### Thickness of a film with (001) faces as a means of setting the electron affinity of CO2 (P4_12_12)

We seek the thickness of a film with (001) faces at which the electron affinity of CO2 (P4_12_12) equals 3.592 eV to within 0.020 eV. The calculations use WC as implemented in SIESTA 5.4.2. Runs are limited to 4.2, 7.1, 9.9 and 12.7 Å, and no intermediate settings are available.

The first run, at 7.1 Å, gives 3.722 eV. The value exceeds the target. Since one run alone does not indicate the direction, we try 12.7 Å next and obtain 3.550 eV. With the target between the values at 7.1 Å and 12.7 Å, the next setting is 9.9 Å, lying between them. The result is 3.597 eV. This lies within the tolerance, and the search is complete after three runs in total.